The search varies the biaxial strain in the (111) plane until the volume per atom of CsI (rock salt) matches 57.22 Å³ within 0.07 Å³, using PET-MAD-S 1.6+D3(BJ) in UPET 0.3.1. Only the settings 0, +1, +2 and +3 % are available for this search.

The search begins at 0 %, which yields 56.75 Å³.
The current value is too low. It is known that stretching a crystal usually gives it more volume. This points the search to +1 %, and the run there gives 57.08 Å³.
The direction is right, the step too small. The next run, at +2 %, gives 57.42 Å³.
The settings +1 % and +2 % are neighbours, and the target of 57.22 Å³ lies between their results, but neither result falls within the tolerance. The closest is +1 %, with 57.08 Å³. A straight line between the two results reaches the target at about +1.4 %.